Tuning the volume per atom of Ni3Sn3Sb (Cm) by biaxial strain in the (100) plane

Runs with PBE in VASP are used to find the biaxial strain in the (100) plane at which Ni3Sn3Sb (Cm) reaches a volume per atom of 18.63 Å³. A deviation of up to 0.01 Å³ is accepted. We can run at 0, +0.5, +1 and +1.5 %. No other settings are possible.

We start at 0 %. The result is 18.45 Å³. The current value is too low. The next setting follows from physics, because stretching a crystal usually gives it more volume. We choose +1 %. It yields 18.64 Å³. The run at +1 % gives 18.64 Å³, which meets the target of 18.63 Å³. The search took two runs.